For ZnAl2O4 (spinel), which strain along [111] under uniaxial stress gives a volume per atom of 9.604 Å³ within 0.006 Å³? Calculations with PBEsol in VASP decide. Given: calculations can be carried out at 0, +0.75, +1.5 and +2.25 % and at no intermediate or further setting.

First result, at 0 %, is 9.481 Å³. The value is too low. Given that stretching a crystal usually gives it more volume, the appropriate next setting is +1.5 %. The run with +1.5 % gives 9.562 Å³.

The linear estimate is about +2.28 %, and the nearest setting available is +2.25 %. It gives 9.604 Å³. The target is 9.604 Å³, and this result is within the tolerance. Total: three runs.